### Picking from crystals of three elements by elastic constant C11

The aim is a crystal with an elastic constant C11 of 61.88 GPa, within 10.00 GPa, chosen from 9 crystals of three elements. Candidates are calculated one by one with PET-OMat-S in UPET. For each candidate the mean nearest-neighbour distance is already available from earlier calculations. I list them here.

| candidate | structure | mean nearest-neighbour distance (Å) |
|---|---|---|
| CoNi2Pd | P4/mmm | 2.49 |
| V6WN7 | R-3 | 2.02 |
| LiPd2Sb | Heusler | 2.76 |
| LiYS2 | R-3m | 2.73 |
| NbCo2Pt | Heusler | 2.61 |
| KVSe2 | R3m | 2.77 |
| Pb5Te4S | I4/mmm | 3.15 |
| Cu2AgN | P4/mmm | 1.97 |
| Zn2GaNi | P4/mmm | 2.57 |

I rely on a pattern seen earlier for crystals of three elements: those with a larger mean nearest-neighbour distance mostly show a lower elastic constant C11. My first choice is V6WN7, with a result of 424.80 GPa. The result is too high. The next candidate should have a larger mean nearest-neighbour distance, so I take Pb5Te4S, with 3.15 Å, and obtain 64.14 GPa. This is near enough to 61.88 GPa, and I take this crystal as the one sought.